The goal is a band gap of 0.63 eV, to within 0.06 eV, among 13 films that contain indium. Candidates are calculated one after another with PBE in VASP 6.6.1.

The candidates and their mean nearest-neighbour distances, as obtained in earlier calculations:

| candidate | crystal structure | film | mean nearest-neighbour distance (Å) |
|---|---|---|---|
| InCuO2(11-20) | R-3m | 5.0 Å | 1.9069 |
| In3Pb2Te5(110) | – | 11 Å, Pb at the surface | 3.0756 |
| GaIn2As3(11-20) | P3m1 | 4.3 Å | 2.5339 |
| InP(10-10) | – | 10 Å, P at the surface | 2.7534 |
| Ga2InAsP2(100) | Imm2 | 4.0 Å | 2.3777 |
| LuInCu2(110) | Heusler | 4.6 Å | 2.7654 |
| YSc2In2N5(010) | Imm2 | 4.7 Å | 2.2318 |
| Ga2In3P5(110) | – | 10 Å, Ga at the surface | 2.6020 |
| Al3Ga2InSb6(100) | C2 | 20.0 Å | 2.6991 |
| InAu2Sn2Bi(110) | – | 9 Å, Bi at the surface | 2.9084 |
| Ga2InN3(010) | Cm | 5.0 Å | 1.9374 |
| Al5In2(11-20) | R-3m | 6.2 Å | 2.8182 |
| GaIn2Sb3(100) | I-4m2 | 9.2 Å | 2.7799 |

Earlier results for films that contain indium show that those with a larger mean nearest-neighbour distance mostly have a smaller band gap. This guides the choice of candidates.

We start with InAu2Sn2Bi(110) and obtain 0.00 eV. Below the target. Next is GaIn2As3(11-20), whose mean nearest-neighbour distance is smaller at 2.5339 Å, with a result of 1.50 eV. Linear estimate: mean nearest-neighbour distance ≈ 2.7511 Å. Closest remaining candidate: InP(10-10), at 2.7534 Å. Result: 0.00 eV. A straight line through the last two results puts the target at a mean nearest-neighbour distance of about 2.6612 Å. Nearest among the rest is Al3Ga2InSb6(100) (2.6991 Å), which gives 0.60 eV. This is the crystal that was looked for. Total: four runs.